Setting the volume per atom to obtain a given band gap for LiF (rock salt)

For LiF (rock salt), we search for the volume per atom that gives a band gap of 9.15 eV, within 0.02 eV, using PBE+D4 as implemented in the unnamed plane-wave code. We compute this quantity only at 8.105, 8.169, 8.271 and 8.436 Å³.

A first calculation at 8.271 Å³ gives 8.98 eV.

A second run at 8.105 Å³ gives 9.16 eV. It is needed because the first value is too low and one run does not show which way to move.

This result lies within the tolerance, and the search ends.

Interpolating between the runs places a value of exactly 9.15 eV at about 8.1142 Å³.